**Screening crystals that contain gallium by band gap**

This exercise looks for a band gap of 0.654 eV, within 0.090 eV, among 12 crystals that contain gallium. Candidates are run one after the other with RPBE in GPAW. These calculations start from structures relaxed with PBE.

Below, the candidates are listed with their known mean atomic mass.

| candidate | structure | mean atomic mass (u) |
|---|---|---|
| GaInP2 | P3m1 | 61.62 |
| GaInN2 | R3m | 53.14 |
| GaInSb2 | P3m1 | 107.02 |
| ZnAl2Ga2CdO8 | C2/m | 35.66 |
| ScGaN2 | R-3m | 35.67 |
| GaInAs2 | P3m1 | 83.60 |
| ScGa2BP4 | Pm | 39.89 |
| ScGaIn2O6 | R3 | 44.03 |
| GaInSb2 | P-4m2 | 107.02 |
| Ga4Bi3P | P-43m | 117.10 |
| Al3Ga2BN6 | P3m1 | 26.27 |
| GaIn3O6 | R3 | 51.02 |

Earlier results for crystals that contain gallium suggest a rule. Those with a higher mean atomic mass mostly show a smaller band gap, and this steers the choice. First we calculate GaIn3O6: the band gap is 1.238 eV. The value is too high. GaInP2, with a higher mean atomic mass of 61.62 u, comes next and gives 0.790 eV. We need a lower value and therefore a higher mean atomic mass. The next candidate, GaInAs2 (83.60 u), yields 0.000 eV. This search ends after three runs with no match for the target of 0.654 eV. By the search rule, the mean atomic mass of the wanted crystal should lie between 61.62 u and 83.60 u. No candidate left on the list has a mean atomic mass there. The best result so far was that of GaInP2, at 0.790 eV.